This section follows a search for the pressure that brings the band gap of In2SeS (P3m1) to 0.80 eV, with a tolerance of 0.02 eV, based on PBE+D3(BJ) runs in VASP 6.6.1. Runs are available at 0, 1.5, 3 and 6 GPa and at no other settings, which means the setting in question can only be one of these.

The search begins at 3 GPa, where the result is 0.63 eV. Being too low, this value calls for a second run to settle the direction, made at 0 GPa and giving 0.50 eV. A linear estimate from the last two results places the target near 6.9 GPa. The closest setting available is 6 GPa, where the value is 0.80 eV. This satisfies the tolerance, and the search is complete.

The table below lists every run described above, in the order in which it was carried out.

| pressure (GPa) | band gap (eV) |
|---|---|
| 3 | 0.63 |
| 0 | 0.50 |
| 6 | 0.80 |